## A target maximum zone-centre phonon frequency without LO shift among crystals of three elements

The aim of this search is to find which of 9 crystals of three elements has a maximum zone-centre phonon frequency without LO shift of 715.2 cm⁻¹, within 20.0 cm⁻¹. The maximum zone-centre phonon frequency without LO shift is calculated with MACE-MPA-0 in MACE for one candidate at a time.

The following table collects the mean nearest-neighbour distance of every candidate, taken from earlier calculations.

```
candidate  structure  mean nearest-neighbour distance (Å)
ZrTaGe2       P4/mmm                                2.660
Sc3InO6           Cm                                2.061
CoPt3Si8        Pmmm                                2.396
ZrCu6W          Pmm2                                2.579
Al2GaCo3      P4/mmm                                2.475
Ga2Ni3Sb2       C2/m                                2.433
TaIrO4        Pmn2_1                                1.984
InCo4Bi        P-6m2                                2.493
ScGaO3          R-3c                                1.882
```

Earlier results suggest a useful rule for crystals of three elements: where the mean nearest-neighbour distance is larger, the maximum zone-centre phonon frequency without LO shift is mostly lower. The search followed this rule in choosing candidates.

1. For ZrTaGe2, the first candidate, the maximum zone-centre phonon frequency without LO shift is 244.1 cm⁻¹.
2. This is too low, so a crystal with a smaller mean nearest-neighbour distance is tried next: TaIrO4, whose mean nearest-neighbour distance is 1.984 Å. It gives 718.9 cm⁻¹.

This crystal therefore meets the target of 715.2 cm⁻¹, and no further candidates need to be examined.